**Screening crystals of two elements for a target effective electron mass**

The goal is an effective electron mass of 0.366 mₑ, with a tolerance of 0.020 mₑ. We go through 9 crystals of two elements one at a time and calculate the effective electron mass with PBE in ABINIT.

From earlier calculations, the minimum direct gap of every candidate is already known:

```
candidate	minimum direct gap (eV)
Li3As (P6_3/mmc)	1.752
Li2Se (antifluorite)	3.373
Li2S (antifluorite)	4.241
InP (zinc blende)	0.420
PbS (rock salt)	0.503
Li2Te (antifluorite)	3.140
Li2O (antifluorite)	5.222
ZnSe (zinc blende)	1.154
TiO2 (I4_1/amd)	2.418
```

The choice follows a trend in earlier results for crystals of two elements: where the minimum direct gap is larger, the effective electron mass is mostly larger as well.

We start with ZnSe, which gives 0.090 mₑ. The result lies below the target. We move to a larger minimum direct gap and take Li2Se (3.373 eV), which yields 0.380 mₑ. This meets the target of 0.366 mₑ, and the search stops after two runs.